For Ti (hcp), the thickness of a film with (0001) faces is varied until the mean nearest-neighbour distance comes to 2.9162 Å within 0.0010 Å. Runs use LAMMPS with EAM. Calculations can be run at 4.6, 9.3, 13.9 and 18.6 Å and at no other settings.

Run 1 at 18.6 Å: 2.9190 Å. Result of the first run, at the edge of the range: too high. The search therefore moves to the only side left and runs 9.3 Å, obtaining 2.9113 Å. Since the results at 9.3 Å and 18.6 Å bracket the target, 13.9 Å is tried next and gives 2.9160 Å. The tolerance is met, which completes the search after three runs.